Candidates are drawn from 13 crystals of space group Amm2 that contain nitrogen, and for each in turn the minimum direct gap is calculated with PBEsol in Quantum ESPRESSO 7.5. The aim is a value of 0.39 eV, within 0.07 eV. The mean atomic mass of each candidate is already known and is listed below.

| candidate | mean atomic mass (u) |
|---|---|
| Ga3AlN4 | 36.52 |
| SnH5CI3N2 | 45.37 |
| Ga3InN4 | 47.50 |
| ScGaB2N4 | 24.04 |
| ZrPN3 | 32.84 |
| Ga2B2PN3 | 29.26 |
| SnH5CN2Cl3 | 22.51 |
| TiPN3 | 24.17 |
| Li4PC2N3 | 12.48 |
| YGa2In3N6 | 54.74 |
| PbPN3 | 56.04 |
| YGa3N4 | 44.26 |
| HfPN3 | 50.30 |

For crystals of space group Amm2 that contain nitrogen, earlier calculations indicate that the minimum direct gap is mostly smaller where the mean atomic mass is higher. The selection of candidates follows this trend. ZrPN3 is taken first. Its minimum direct gap is 0.58 eV. The result exceeds the target. The next candidate is therefore Ga3AlN4, whose mean atomic mass is higher at 36.52 u, and it yields 2.22 eV. Against expectation, the result for Ga3AlN4 is further off, and the mean atomic mass alone cannot be relied upon. With the result above the target, PbPN3 follows, having a mean atomic mass of 56.04 u, which is higher. Its result is 0.36 eV. With the target of 0.39 eV met within the tolerance, the search ends here, after three runs, with this crystal.